Tuning the density of TaNbN (Cm) by biaxial strain in the (001) plane

The aim is to find the biaxial strain in the (001) plane at which the density of TaNbN (Cm) reaches 11.591 g/cm³, within 0.020 g/cm³. This is determined by calculations with MACE-MPA-0 in MACE. The admissible settings for a run are limited to -1.6, -0.8, 0, +0.8 and +1.6 %.

The initial run is made at 0 % and gives 11.642 g/cm³. At this stage the result was too high. It is known that stretching a crystal usually lowers its density. Accordingly, the search moved to +1.6 %, where the calculated value was 11.477 g/cm³.

Drawing a straight line through the two latest results gives about +0.49 % for the target. The run is made at +0.8 %, the nearest available setting, and yields 11.562 g/cm³. For +0.8 % the result was 11.562 g/cm³, the closest obtained to the target of 11.591 g/cm³. It nevertheless lies outside the tolerance, as does the result for the other neighbouring setting, and no setting between 0 % and +0.8 % is available. Linear interpolation between them gives about +0.51 %.